Finding a crystal with a given maximum zone-centre phonon frequency without LO shift among crystals that contain oxygen

There are 11 crystals that contain oxygen to choose from. The aim is a maximum zone-centre phonon frequency without LO shift of 1077 cm⁻¹, within 20 cm⁻¹. Candidates are calculated one after the other with rigid-ion Morse in LAMMPS.

Earlier calculations give the mean nearest-neighbour distance for every candidate. The following table lists them.

```
candidate  structure  mean nearest-neighbour distance (Å)
CaZn3O4         P3m1                                1.980
MgZnO2         P-3m1                                2.100
Mg4MnO5       I4/mmm                                2.113
GeO2          P6_222                                1.715
TiSiO4        Pmc2_1                                1.662
TiSi2GeO8       Immm                                1.838
Mg2SiSnO6         R3                                1.897
MgZnO2           R3m                                1.968
BaZrAl2O6      I-42m                                2.025
SiGe2SnO8       Cmm2                                1.864
TiSiO4            C2                                1.652
```

Earlier results for crystals that contain oxygen show a pattern. Those with a larger mean nearest-neighbour distance mostly have a lower maximum zone-centre phonon frequency without LO shift. This guides the choice of candidates. We begin with Mg2SiSnO6. The result is 830 cm⁻¹. This is too low. The next candidate should have a smaller mean nearest-neighbour distance. We take TiSiO4 (C2), with a mean nearest-neighbour distance of 1.652 Å. It gives 1066 cm⁻¹. The search is complete after two runs. This is the crystal sought.